The task is to find the pressure at which CF4 (C2/c) has a lattice parameter b of 4.134 Å, within 0.050 Å. The calculations are carried out with r2SCAN+D3(BJ)-ATM in the unnamed plane-wave code. The set of available settings is limited to 0, 2, 4 and 8 GPa.

We start at 0 GPa, which gives 4.223 Å. The current value is too high, and pressure usually shortens the lattice parameters. This points towards 4 GPa, where the result is 3.868 Å. Since the target falls between the values obtained at 0 GPa and 4 GPa, we try 2 GPa, which lies between them, and obtain 3.982 Å. Neither 0 GPa nor 2 GPa gives a result within the tolerance, even though the target of 4.134 Å lies between them and they are adjacent settings. The closest result is that of 0 GPa, namely 4.223 Å, and a linear estimate places the target at about 0.7 GPa.